### Search among films that contain silicon for a target work function

Goal: find among 11 films that contain silicon a crystal whose work function is 4.0 eV, within 0.1 eV. Each candidate was calculated separately with PBEsol in Quantum ESPRESSO 7.5.

The table below lists the mean nearest-neighbour distance of each candidate, taken from earlier calculations.

```
candidate,crystal structure,film,mean nearest-neighbour distance (Å)
VNiSi(110),half-Heusler,5.7 Å,2.293
CoNi2PtSi4(010),–,"12 Å, Pt at the surface",2.281
LaNiSi2(001),Cmcm,6.1 Å,2.508
TiPdSi2(010),Pmn2_1,17.2 Å,2.503
ZrPtSi2(100),Pmn2_1,4.1 Å,2.498
SrAuSi3(100),I4mm,8.8 Å,2.591
YRu2Si2(100),I4/mmm,4.1 Å,2.452
HfSi2(001),Cmcm,3.6 Å,2.493
HfTaSi(010),Ima2,9.5 Å,2.610
CoNiSi2Ge2(11-20),R3m,7.8 Å,2.341
In2Si13(001),–,"10 Å, In at the surface",2.489
```

Earlier results had shown that, for films that contain silicon, the mean nearest-neighbour distance and work function mostly move in opposite directions, a larger mean nearest-neighbour distance going with a smaller work function. This informed the choice.

The search began with YRu2Si2(100). Its work function was 4.4 eV.

This was too high, so a crystal with a larger mean nearest-neighbour distance came next: SrAuSi3(100), whose mean nearest-neighbour distance is 2.591 Å. It gave 3.8 eV.

A linear estimate gave about 2.545 Å for the mean nearest-neighbour distance. The closest candidate left was LaNiSi2(001), with 2.508 Å, and it came out at 3.8 eV.

The result fell short of the target, so we went to In2Si13(001), whose mean nearest-neighbour distance of 2.489 Å is smaller. It gave 4.0 eV.

That matched the target of 4.0 eV, and no further crystals were checked.